### Which biaxial strain in the (100) plane gives CoNiRu (P2_1/m) the maximum atomic spin moment we want?

The task is to find the biaxial strain in the (100) plane at which CoNiRu (P2_1/m) has a maximum atomic spin moment of 1.134 μB, within 0.004 μB, using vdW-DF2 calculations in SIESTA. The structures themselves come from an earlier relaxation with PBEsol. Runs are possible at 0, +0.5, +1 and +1.5 %, and at no other settings.

The first run, at 0 %, gives 1.099 μB. A shortfall at the very edge of the range tells us where not to look. The search therefore continues on the one remaining side with +1 %, which returns 1.161 μB. By a linear estimate from the last two runs, the target lies near +0.56 %. The run at +0.5 %, the nearest setting available, gives 1.132 μB. With that, the target of 1.134 μB is met within the tolerance after three runs.